# Finding the pressure that gives Sc4AlN5 (I4/mmm) a chosen change in volume per atom

Here the task is to find the pressure that brings the change in volume per atom of Sc4AlN5 (I4/mmm) to -3.2 %, with a tolerance of 0.2 %. The runs are done with PBEsol in VASP. The runs I have available cover 2.5, 5, 7.5 and 10 GPa and nothing in between.

I begin at 2.5 GPa, which gives -1.1 %. My first run used a setting at one end of the range, and the value came out too high. That leaves settings on one side only, so I try 5 GPa next, which gives -2.2 %. Drawing a straight line through the last two results, I expect the target near 7.3 GPa. I take the closest available setting, 7.5 GPa, and get -3.2 %. That meets the target -3.2 % within the tolerance, and I stop.